This brief records a search among 10 films with (100) faces for an ionisation energy of 8.3 eV (tolerance 0.1 eV). Each candidate is calculated in turn with SIESTA 5.4.2 at the PBE+D3(BJ) level. The geometries were not optimised in these runs but taken from relaxations performed with PBE. The table below lists the band gap of each candidate, taken from previous calculations.

| candidate | crystal structure | film | band gap (eV) |
|---|---|---|---|
| Al3Ga2As5(100) | I-4m2 | 4.1 Å | 1.88 |
| SiGeO4(100) | P2_1 | 4.4 Å | 4.20 |
| CdSO4(100) | Pmn2_1 | 9.9 Å | 2.68 |
| B2Te5(100) | I4/m | 16.0 Å | 0.59 |
| GeO2(100) | rutile | 11.2 Å | 1.58 |
| K4I2O(100) | I4/mmm | 10.7 Å | 1.45 |
| Ga2TeS2(100) | I4_1md | 7.2 Å | 2.00 |
| ZnSiN2(100) | Pna2_1 | 7.9 Å | 2.10 |
| Al2Ga3Sb5(100) | I-4m2 | 4.4 Å | 1.12 |
| InAlN2(100) | Pna2_1 | 8.6 Å | 1.02 |

Earlier results for films with (100) faces show that those with a larger band gap mostly also have a higher ionisation energy. This relation guides the choice of the next candidate.

B2Te5(100) is calculated first. Its ionisation energy is 4.9 eV. Since the value falls short of the target, the next candidate has a larger band gap. This is CdSO4(100) (2.68 eV), which yields 7.3 eV. Being too low, the last result points to a larger band gap. SiGeO4(100), with 4.20 eV, is calculated next and gives 8.2 eV. With this result inside the tolerance, the crystal is identified and the search stops.